### TaMo3S8 (P-6m2): reaching a target mean nearest-neighbour distance by varying the biaxial strain in the (0001) plane

Here I looked for the biaxial strain in the (0001) plane that gives TaMo3S8 (P-6m2) a mean nearest-neighbour distance of 2.427 Å, allowing a deviation of 0.002 Å. All runs used PBE+D3(BJ) in VASP. Keep in mind that we can only run the calculations at 0, +1.5, +3 and +4.5 %, so the answer has to be one of those settings.

Starting at 0 %, the value is 2.416 Å. The current result is too low, and stretching a crystal usually moves its atoms apart. Putting those two together, the next setting to try was +3 %. It gave 2.439 Å. Drawing a straight line through the last two results puts the target at roughly +1.4 %. The closest setting I could use is +1.5 %, and it gives 2.427 Å. This result is within the tolerance, which ends the search.